The aim is to find the pressure that gives K2TiMoO6 (P4/mmm) a lattice parameter c of 7.80 Å, within 0.02 Å. This is worked out with a series of calculations using PBE in SIESTA 5.4.2. The choice is limited to the settings that can actually be calculated, namely 0, 5, 10, 15 and 20 GPa.

A first calculation at 0 GPa yields 7.98 Å.

The value so far is too high. Since pressure usually shortens the lattice parameters, the next setting to try is 10 GPa, which gives 7.81 Å. That is within the tolerance, so the search ends here after two runs.